**Control of the effective electron mass of TiO2 (Pnma) by strain along [010] under uniaxial stress**

We searched for the strain along [010] under uniaxial stress at which the effective electron mass of TiO2 (Pnma) equals 2.386 mₑ to within 0.008 mₑ. All runs used PBEsol as implemented in the unnamed plane-wave code. Only the settings -1.5, 0, +1.5 and +3 % can be computed.

We started at 0 % and obtained 2.415 mₑ.

Since one run alone gives no direction and the value was too high, a second run followed at -1.5 %. It yielded 2.381 mₑ.

This meets the tolerance. In total, the search required two runs.

From interpolation between the runs, exactly 2.386 mₑ corresponds to about -1.28 %.